Here we search for a longitudinal speed of sound of 3.284 km/s, within 0.300 km/s, among 10 crystals of the NiAs type. Candidates are calculated one at a time with PBE in GPAW 26.7.0.

Earlier calculations give the volume per atom of each candidate, listed in the table below.

| candidate | volume per atom (Å³) |
|---|---|
| GeTe | 27.465 |
| InTe | 31.117 |
| AlN | 8.666 |
| GeSn | 25.007 |
| TaAs | 17.556 |
| TiAs | 17.793 |
| NbP | 15.946 |
| SiC | 8.533 |
| YN | 15.020 |
| ScN | 11.498 |

To choose the next candidate, we use a trend seen in earlier results for crystals of the NiAs type: those with a larger volume per atom mostly have a lower longitudinal speed of sound. Starting with GeTe, we get a longitudinal speed of sound of 3.775 km/s. The result is above the target. We therefore pick a crystal with a larger volume per atom, InTe (31.117 Å³), and get 3.247 km/s. This is within the tolerance, so this crystal is the one we were looking for.